The question now is which of 11 crystals that contain gallium has a band gap of 1.14 eV, to within 0.10 eV. I calculate the band gap with HSE06 in VASP 6.6.1, one candidate at a time. These values rest on structures that had already been relaxed, using PBE rather than the present method.

The following table gives the mean atomic mass of the candidates, which is known beforehand.

```
candidate           mean atomic mass (u)
Al2GaIn2Sb5 (Imm2)                 96.21
ScAl2Ga2N5 (Cm)                    30.84
AlGa2As3 (P3m1)                    65.20
Cs2Ga2Cl3F3 (R3m)                  56.86
AlGa2As2N (I-4m2)                  55.05
ZnGaS2Cl (P2/m)                    46.93
Al2Ga2SbAs3 (R3m)                  67.49
AlGaInN3 (P3m1)                    42.26
Y4Sc2GaInN8 (Pm)                   46.38
Al3Ga2Sb3As2 (Cm)                  73.55
ScGaO3 (C2/m)                      32.54
```

For crystals that contain gallium, I know from earlier results that the band gap mostly falls as the mean atomic mass rises. Where I need a smaller band gap, I pick a candidate whose mean atomic mass is higher. To begin, I calculate AlGa2As3 and obtain a band gap of 1.34 eV. That is too high, so I turn to a crystal with a higher mean atomic mass: Al3Ga2Sb3As2, at 73.55 u. It gives 1.13 eV. That is within the tolerance, so this is the crystal I was looking for.